For GaAlN2 (P3m1), a minimum direct gap of 2.99 eV is wanted, within 0.01 eV. The pressure that gives it is found from WC calculations in GPAW. Relaxation of the structures was done beforehand, with PBEsol. Calculations can be carried out at 0, 2.5, 5 and 7.5 GPa, and at no other settings.

First, 0 GPa is tried. It gives 2.82 eV. Too low a value was returned by the first run. That run had been made at an extreme setting. For this reason the remaining candidates all lie on one side, and 5 GPa is taken next. The result is 2.99 eV. This is within the tolerance, and the search ends.